I looked for the biaxial strain in the (111) plane at which the minimum optical phonon frequency of SiPbO3 (cubic perovskite) reaches 130.11 cm⁻¹, within 2.00 cm⁻¹, by calculating it with PBE in VASP. Only -1.6, -0.8, 0 and +0.8 % can be used as settings.

The first run, at 0 %, gives 114.04 cm⁻¹. This is below the target, and a single run does not show which way to go, so I made a second run at −0.8 %. It gives 123.92 cm⁻¹. Drawing a straight line through the two most recent results puts the target at roughly −1.30 %. The nearest setting I can use is −1.6 %. It gives 130.66 cm⁻¹. This run, at −1.6 % with 130.66 cm⁻¹, satisfies the target, and I stopped the search after three runs.

The table below lists all runs described above, in the order in which I carried them out.

| strain (%) | min. optical phonon at Γ (cm⁻¹) |
|---|---|
| 0 | 114.04 |
| −0.8 | 123.92 |
| −1.6 | 130.66 |